Candidates among crystals that contain bismuth for a required band gap

To find which of 9 crystals that contain bismuth has a band gap of 3.5 eV within 0.1 eV, calculations with HSEsol in VASP 6.6.1 were carried out candidate by candidate. The crystal structures had previously been relaxed with r2SCAN.

Each candidate's mean atomic mass, known beforehand, is shown below.

| candidate | mean atomic mass (u) |
|---|---|
| CuBiNF (P3m1) | 76.4 |
| SrBiIO2 (Cmcm) | 91.1 |
| KPb2BiO6 (I-42m) | 75.8 |
| KGe2BiO6 (I-42m) | 48.9 |
| NaSn2BiO6 (P4/mmm) | 56.5 |
| ScGeBiTe2S2 (Imm2) | 92.3 |
| Ba2ScBiO6 (Fm-3m) | 62.5 |
| Au2Bi (cubic Laves) | 201.0 |
| Bi7Sb (R3m) | 198.1 |

In the search, use was made of the tendency, seen in earlier results for crystals that contain bismuth, of a higher mean atomic mass to go mostly with a smaller band gap.

For Ba2ScBiO6, the first candidate, the calculation gave 3.3 eV. As the value fell short of the target, NaSn2BiO6, whose mean atomic mass is lower at 56.5 u, was calculated next and gave 3.4 eV. With this, the sought crystal was found after two runs in total.